We look for the share of As replaced by P at which AlAsO4 (P3_121) has a volume per atom of 13.38 Å³ (to within 0.04 Å³), using PBEsol in Quantum ESPRESSO 7.5. Runs can be performed at 0, 33.3, 66.7 and 100 %, but not at any intermediate setting.

At 0 %, the first result is 13.89 Å³. The first run used an end setting of the range and gave a value that is too high, so only settings on one side remain. We therefore continue with 33.3 %, which gives 13.65 Å³. The last two runs suggest, on a straight line, a setting of about 71 %. We use 66.7 % and get 13.40 Å³. This lies within the tolerance, which completes the search.

Below is a summary of every run so far, listed in the order they were done.

\begin{tabular}{lr}
\hline
share replaced (\%) & volume per atom (Å³) \\
\hline
0 & 13.89 \\
33.3 & 13.65 \\
66.7 & 13.40 \\
\hline
\end{tabular}